# Computational screening of crystals of space group P-3m1 that contain sulfur by density of states near the Fermi level

Among 8 crystals of space group P-3m1 that contain sulfur, we search for one with a density of states near the Fermi level of 0.896 states/eV per atom within 0.010 states/eV per atom. Candidates are computed one by one using LDA in VASP. For each candidate, the mean nearest-neighbour distance from earlier calculations is shown below.

```
candidate  mean nearest-neighbour distance (Å)
GeSeS                                     2.48
LiTiS2                                    2.44
Cd3SeS2                                   2.70
Ga2Ge2S5                                  2.48
LiFeS2                                    2.31
Ba2TiNbS6                                 2.60
LiVS2                                     2.38
Ba2TiSbS6                                 2.63
```

Earlier results for crystals of space group P-3m1 that contain sulfur indicate that those with a larger mean nearest-neighbour distance mostly have a lower density of states near the Fermi level, which is used to guide the search.

1. First in line is LiTiS2, with a density of states near the Fermi level of 0.473 states/eV per atom.
2. A smaller mean nearest-neighbour distance is needed, and LiFeS2 (2.31 Å) is calculated next, returning 0.889 states/eV per atom.

Matching the target of 0.896 states/eV per atom, this crystal is the one sought, found after two runs.